### Finding the biaxial strain in the (0001) plane that gives ZnBeS2 (P3m1) a wanted volume per atom

The task is to find the biaxial strain in the (0001) plane at which the volume per atom of ZnBeS2 (P3m1) reaches 16.853 Å³, within 0.080 Å³. We answer it with PBE calculations in VASP. Calculations are available only at -3, -1.5, 0, +1.5 and +3 %, so the answer has to be chosen from among these settings.

The first run, at 0 %, gives 17.292 Å³.

The result up to now is too high. It is known that stretching a crystal usually gives it more volume, so the setting should be changed in that sense, and we therefore try -1.5 %, obtaining 16.892 Å³.

Since this lies within the tolerance of the target value, we stop here, having made two runs in total.